We're searching for the biaxial strain in the (0001) plane that gives TiS2 (CdI2 type) a volume per atom of 18.3 Å³, plus or minus 0.1 Å³, by running PBE+D3(BJ) in VASP at several settings. Runs exist for -2.4, -1.2, 0, +1.2 and +2.4 %. Those are the only settings we can pick from.

We start at 0 % and get 17.9 Å³. The value so far is too low. We know that stretching a crystal usually gives it more volume, so the next setting should lie on the side that corrects this. That points to +1.2 %, which gives 18.3 Å³. Since this is within the tolerance of the target value, there is no need for another run.